The question is which of 9 single layers that contain sulfur has an electron affinity of 4.4 eV, within 0.1 eV. The electron affinity is calculated for one candidate at a time with PBE in PySCF. The crystal structures had been relaxed beforehand with PBEsol, a different method from the one used here. The following table lists the previously calculated band gap of each candidate.

```
candidate     band gap (eV)
GeSnS4                 1.04
Hf4Te4SeS3             0.00
In3Te2S                1.79
W3MoS8                 1.90
Ti2SeS3                0.39
InS                    1.97
MnBi2S4                0.90
Bi4Te3S3               0.50
Hf4P2Se3SCl2           0.30
```

Earlier results for single layers that contain sulfur indicate that those with a larger band gap mostly have a smaller electron affinity, and the choice was guided by this.

The search begins with MnBi2S4. Its electron affinity comes out as 4.6 eV.

This is too high, so a crystal with a larger band gap is taken next: GeSnS4, with a band gap of 1.04 eV. It gives 5.7 eV.

Against expectation from band gap, the result for GeSnS4 is further off. Thus band gap is not all that counts, and the search proceeds. To bring the result down, InS was tried, having a larger band gap of 1.97 eV. It gives 4.4 eV.

This crystal is thus the one that was sought, found after three runs.